At which biaxial strain in the (0001) plane does Hf2CN4 (P-3m1) attain a minimum direct gap of 3.62 eV, to within 0.01 eV? This was determined from HSE06 calculations performed with the unnamed plane-wave code. Calculations are available only at the following settings: 0, +1, +2 and +3 %.

The search started at 0 % with a result of 3.84 eV.

A value above the target at the limiting setting restricted the search to the settings on the opposite side. Accordingly, +1 % was chosen for the second run, and it gave 3.73 eV.

A straight line through the last two runs reaches the target at about +2.0 %. The nearest available setting, +2 %, gives 3.63 eV.

The tolerance is thus satisfied, and the search terminates after three runs.